For MnGa (P4/mmm), the pressure is sought at which the maximum zone-centre phonon frequency without LO shift comes to 268 cm⁻¹ (within 2 cm⁻¹). Calculations with PBE in GPAW were used for this. Calculations can be carried out at 0, 3, 6 and 9 GPa only.

The first run, at 6 GPa, gives 280 cm⁻¹. The value is above the target. Since a single run does not show which way to go, a second one was made at 9 GPa, giving 290 cm⁻¹. A straight line through the last two runs reaches the target at about 2.4 GPa. The nearest available setting is 3 GPa, which gives 269 cm⁻¹. The run at 3 GPa gives 269 cm⁻¹, which is within the tolerance. The search is therefore complete after three runs.